Here, 13 crystals that contain bismuth are candidates, and the task is to find one whose elastic constant C33 is 111.87 GPa, within 10.00 GPa. Elastic constant C33 is calculated for each in turn with SevenNet-0 in SevenNet.

For the candidates, earlier calculations provide the volume per atom listed here.

\begin{tabular}{lr}
\hline
candidate & volume per atom (Å³) \\
\hline
SrCaCr2Bi4 (P4mm) & 29.250 \\
MgInBi (P4/nmm) & 29.750 \\
Na6BiP (P-6m2) & 27.853 \\
GaIn2BiO6 (R3) & 13.305 \\
GaIn2BiSe6 (R3) & 26.927 \\
NiSnBi2O6 (R3) & 13.626 \\
Sc2TiBiO6 (R3) & 12.761 \\
La2RuBiO6 (R3) & 15.321 \\
GaIn2BiS6 (R3) & 22.948 \\
Sc2InBiN4 (P4/mmm) & 13.267 \\
Mn2NiCuBiSb (P-4m2) & 19.049 \\
HfPtBi (I4mm) & 23.101 \\
LuAl2BiO6 (P4/mmm) & 10.411 \\
\hline
\end{tabular}

For crystals that contain bismuth, earlier results indicate that the elastic constant C33 is mostly lower where the volume per atom is larger, which informs the choice of candidate.

1. The first candidate is HfPtBi, with an elastic constant C33 of 90.00 GPa.
2. Mn2NiCuBiSb follows, as its volume per atom of 19.049 Å³ is smaller and the last result was too low. The result is 117.34 GPa.

This matches the target of 111.87 GPa within the tolerance, and after two runs the crystal sought has been found.